Among 14 potassium vacancies, we search for one with a defect formation energy of 5.2 eV, within 0.2 eV. Candidates are calculated one at a time with PBEsol in the unnamed code.

Earlier calculations provide the outward shifts of the neighbours below for the candidates.

```
candidate  crystal structure                                                              defect  mean outward shift of neighbours (Å)
KNbO3                   P4mm                                         K vacancy, cell of 29 atoms                                  0.03
KLaZnH6                 P3m1                                         K vacancy, cell of 53 atoms                                  0.00
K2BrCl                P4/mmm                 K vacancy (next to 2 Br and 4 Cl), cell of 31 atoms                                  0.13
KTaO3       cubic perovskite                                         K vacancy, cell of 39 atoms                                  0.03
KCl                     Immm  K vacancy, −1% biaxial strain in the (110) plane, cell of 31 atoms                                  0.11
K3TaO8                 I-42m                           K vacancy (4-fold site), cell of 23 atoms                                  0.03
KNi2Se2               I4/mmm                                         K vacancy, cell of 24 atoms                                 -0.02
K3NbO8                 I-42m                          K vacancy (12-fold site), cell of 23 atoms                                  0.06
KFeF3                 I4/mcm                                         K vacancy, cell of 29 atoms                                  0.05
KHg2                    Imma                                         K vacancy, cell of 23 atoms                                 -0.04
RbKAlAgF6              F-43m                                         K vacancy, cell of 39 atoms                                  0.12
KBi2SbO6                  R3                                         K vacancy, cell of 39 atoms                                  0.00
K2TiF6                 P-3m1                                         K vacancy, cell of 26 atoms                                  0.06
KFe2As2               I4/mmm                                         K vacancy, cell of 24 atoms                                 -0.03
```

In potassium vacancies, earlier results link a larger outward shift of the neighbours mostly to a higher defect formation energy. This trend guides which candidate comes next.

1. We start with the K vacancy in KNi2Se2, which gives 1.7 eV.
2. Since the value falls short of the target, the K vacancy in KCl follows, with a larger outward shift of the neighbours (0.11 Å) and a result of 1.3 eV.
3. The rule of thumb fails for the K vacancy in KCl, whose result moved away from the target. So the outward shift of the neighbours alone does not determine the outcome. The search continues. Since the value falls short of the target, the K vacancy in K2BrCl follows, with a larger outward shift of the neighbours (0.13 Å) and a result of 5.1 eV.

With the target of 5.2 eV met within tolerance, this crystal ends the search. In total, three runs were made.